Which of 12 crystals of space group P4/mmm has a density of 5.563 g/cm³, within 0.200 g/cm³? We calculate the density one candidate at a time with revPBE in SIESTA. The following table gives the mean atomic mass, known in advance, for each candidate.

```
candidate,mean atomic mass (u)
TiAl,37.4
HfTaPb2O6,87.0
LiAs,40.9
Ca2NbBiO6,47.8
ReWO6,58.3
FeNi,57.3
Ba2HfTiO6,59.7
HfTiN2,63.6
Sr2HfTiO6,49.8
ZrTiC2,40.8
ZrSnPb2O6,72.0
GaTlBi2,173.0
```

Among crystals of space group P4/mmm, a higher mean atomic mass mostly goes with a higher density, according to earlier results. This guides which candidate we try.

We start with HfTaPb2O6, which gives 10.136 g/cm³. Too high, so we pick ZrTiC2, with a lower mean atomic mass of 40.8 u, and get 5.694 g/cm³. The search therefore ends with this crystal as the one we are looking for.